At which biaxial strain in the (001) plane does the strain normal to the plane of Zr2N2O (P2_1/m) come to −2.3 %, within 0.3 %? I used PBE calculations in the unnamed plane-wave code to find out. My runs can be set up at -3, -1.5, +1.5 and +3 % and nowhere else.

My first run was at −3 %, and the result is 3.1 %.

The current value is too high. From physics, a crystal that is stretched in a plane usually gets thinner across it. The next setting is therefore +1.5 %, and there the value is −1.2 %.

Taking the last two runs and joining them by a straight line gives about +2.7 % for the target. Running +3 %, the closest available, gives −2.2 %.

The result meets the target of −2.3 % within the tolerance, so the search ends after three runs.